Tuning the bulk modulus of LuS (rock salt) by adjusting the share of S replaced by Se

We want to find the share of S replaced by Se at which LuS (rock salt) has a bulk modulus of 99.0 GPa, allowing a tolerance of 2.0 GPa. The calculations use PET-MAD-S 1.6 in UPET. The available settings for this search are 0, 25, 50, 75 and 100 %, so the answer has to be taken from these alone.

We begin at 100 %, which yields 86.5 GPa. Since the value from the first run is too low and that run already used the end of the range, every remaining candidate lies on one side. The next candidate, 50 %, gives 94.9 GPa.

Based on a linear estimate through the last two runs, the target should lie at about 26 %. At 25 %, the nearest available setting, the result is 103.2 GPa. The target of 99.0 GPa lies between the results for 25 % and 50 %. These are neighbouring settings, and neither is within the tolerance, so the search stops without a match. Of the two, 50 % is closer, at 94.9 GPa. Drawing a straight line between the results, the target would be reached at about 38 %.